### Adjusting the band gap of GaSe (single layer) by varying the strain along the line at right angles to a shortest lattice vector under uniaxial stress

This section shows how the strain along the line at right angles to a shortest lattice vector under uniaxial stress needed for a band gap of 1.68 eV in GaSe (single layer) can be found by calculation. We accept a deviation of 0.03 eV and use PBE in FLEUR MaX-R8.1. The available settings are limited to -3, -1.5, 0, +1.5 and +3 %, and the answer must be sought among these.

At -1.5 %, the calculated value is 1.93 eV.

We are above the target, and from one result we cannot yet tell the direction. We therefore calculate at +1.5 % as well, with the result 1.68 eV.

With this result the target is met within the tolerance. In total the search required two runs.